Finding a suitable minimum direct gap among crystals of four elements

This example shows how to search 12 crystals of four elements for a minimum direct gap of 0.68 eV, to within 0.10 eV, by calculating the minimum direct gap of one candidate at a time with PBEsol in Quantum ESPRESSO. From earlier calculations we already know the formation energy of each candidate:

| candidate | structure | formation energy (eV/atom) |
|---|---|---|
| KLaHf2O6 | Amm2 | -3.36 |
| AlGaB2N4 | R3m | -0.83 |
| RbLiTa2O6 | P4/mmm | -2.65 |
| TaNbZnO6 | P4_2nm | -2.52 |
| ZnGaTlO4 | R3m | -1.37 |
| Al2InSbAs2 | I-4m2 | -0.23 |
| Li2HgGeO4 | C222_1 | -1.58 |
| Mg5HgTe3S3 | P3m1 | -0.87 |
| Zn5PbSe3S3 | Cm | -0.61 |
| CsTiCuN2 | P-4m2 | -0.64 |
| Ga2In4As3P3 | Cm | -0.23 |
| ZnAl2SnN4 | Pm | -0.71 |

A helpful pattern from earlier results on crystals of four elements is that a higher formation energy usually comes with a smaller minimum direct gap. We follow it when choosing.

The search starts with CsTiCuN2, for which we obtain 1.02 eV.

We are above the target, so we go to Al2InSbAs2, whose formation energy is higher at -0.23 eV/atom. This gives 0.62 eV.

This lies within the tolerance, so we have found our crystal after two runs.